Objective: one of 13 crystals that contain tellurium with a band gap of 2.585 eV, to within 0.080 eV. Method: HSE06@PBE in GPAW 26.7.0, one candidate per run. Crystal structures were relaxed beforehand with r2SCAN. The mean atomic mass of each candidate is known beforehand and listed below.

| candidate | structure | mean atomic mass (u) |
|---|---|---|
| Zn5HgTe6 | P3m1 | 107.8 |
| Zn4Te3S | Cm | 84.5 |
| Ba4Ge2TeSe4S3 | Pm | 88.2 |
| Zn5Te2Se3 | Imm2 | 81.9 |
| CaAlInTe2S2 | C2 | 71.6 |
| CdPb3Te2Se2 | Cm | 143.4 |
| ZnBeTeS | Cm | 58.5 |
| ZnHgSnTe3 | Cm | 127.9 |
| Cd4TeSe2S | Pmm2 | 95.9 |
| CdSnTeSe | Ima2 | 109.4 |
| Ge4Te3Se | C2/m | 94.0 |
| Zn4TeSeS2 | P3m1 | 66.5 |
| Cd4Te3Se | I-42m | 113.9 |

The selection is guided by earlier results for crystals that contain tellurium: in these, the band gap mostly falls as the mean atomic mass rises. Initial candidate: Zn5Te2Se3, with 1.627 eV. The last value lies below the target. Moving to a lower mean atomic mass, ZnBeTeS (58.5 u) is calculated, and 2.545 eV is obtained. As this result lies within tolerance of the target value, this crystal is the one sought.